Which of 17 crystals of two elements has a minimum direct gap of 4.1 eV, within 0.2 eV? We calculate the minimum direct gap one candidate at a time with LDA in VASP. The geometries were taken from an earlier relaxation with PBE. Below, each candidate appears with its mean atomic mass, which is already known.

\begin{tabular}{lrr}
\hline
candidate & structure & mean atomic mass (u) \\
\hline
ZnO & P6\_3mc & 41 \\
Al2O3 & C2/m & 20 \\
Si3N4 & I-43d & 20 \\
Si2Ge & C2/m & 43 \\
Si2Sn & C2/m & 58 \\
TiO2 & P4\_2/mnm & 27 \\
Al2O3 & Ia-3 & 20 \\
Zr3N4 & Fd-3m & 47 \\
Ga2Te3 & Cc & 104 \\
Si3N4 & P6\_3/m & 20 \\
HfS2 & I-42d & 81 \\
SnS & Pnma & 75 \\
WS3 & P-42\_1m & 70 \\
BaO2 & I4/mmm & 56 \\
Y2O3 & P2\_1/m & 45 \\
ZrO2 & P2\_1/c & 41 \\
InP & zinc blende & 73 \\
\hline
\end{tabular}

We choose candidates with one rule in mind: in earlier results for crystals of two elements, those with a higher mean atomic mass mostly had a smaller minimum direct gap.

Candidate one: Si2Ge. Result: 1.0 eV.

Because the result is too low, Si3N4 (I-43d) is calculated next. Its mean atomic mass of 20 u is lower, and it yields 4.1 eV.

This crystal meets the target, and the search ends after two runs.